Among 13 crystals of three elements, we search for one with a shear modulus of 37.9 GPa, within 5.0 GPa, calculating each candidate in turn with PET-OMAD-S in UPET.

Each candidate's mean nearest-neighbour distance comes from earlier calculations and appears in the table below.

| candidate | mean nearest-neighbour distance (Å) |
|---|---|
| Mg3ZnSe4 (P-43m) | 2.5000 |
| KLi3I4 (Pm-3m) | 3.1521 |
| Pb3SeS2 (Immm) | 2.9527 |
| BaMg2Sb2 (P-3m1) | 3.0043 |
| CuAg3Br4 (Pm-3m) | 2.7961 |
| Al3As2P (P3m1) | 2.4112 |
| Cs3KI4 (Pm-3m) | 3.7592 |
| Al3CuAg (Cm) | 2.6447 |
| W5Mo2C7 (Cm) | 2.1843 |
| Zr3Hf5N8 (Cm) | 2.2391 |
| HfZnAu2 (Heusler) | 2.8109 |
| YGa2N3 (P-3m1) | 2.1994 |
| In4AsP3 (P-4m2) | 2.5604 |

Earlier results for crystals of three elements show that those with a larger mean nearest-neighbour distance mostly have a lower shear modulus. This trend guides the choice of candidates. Zr3Hf5N8 goes first, with a shear modulus of 146.0 GPa. That is too high, so we pick a crystal with a larger mean nearest-neighbour distance: Pb3SeS2, with 2.9527 Å. It gives 24.0 GPa. The last two results, joined by a straight line, suggest a mean nearest-neighbour distance of about 2.8714 Å. Among those left, HfZnAu2 (2.8109 Å) fits best. Its result is 23.4 GPa. The result for HfZnAu2 moves away from the target, against the rule of thumb, so the mean nearest-neighbour distance is not all that counts. The search continues. To raise the value, we try Al3CuAg, with a mean nearest-neighbour distance of 2.6447 Å, which is smaller. It returns 33.7 GPa. That matches the target of 37.9 GPa, and the search ends after four runs.